Finding the biaxial strain in its plane that gives ZrHfS4 (single layer) a chosen band gap

Which biaxial strain in its plane gives ZrHfS4 (single layer) a band gap of 1.44 eV within 0.02 eV? Runs with PBE in ABINIT answer this. Structures were relaxed beforehand with PBEsol. Of all settings, only 0, +0.75, +1.5 and +3 % can be used for runs.

At 0 %: 1.12 eV. With the value from the extreme setting too low, the search moves inward to +0.75 %, which gives 1.21 eV. A straight line through the last two runs reaches the target at about +2.67 %. The nearest available setting, +3 %, gives 1.45 eV. The search is complete after three runs, as this result lies within tolerance.

Each run above, listed in sequence:

\begin{tabular}{lr}
\hline
strain (\%) & band gap (eV) \\
\hline
0 & 1.12 \\
0.75 & 1.21 \\
3 & 1.45 \\
\hline
\end{tabular}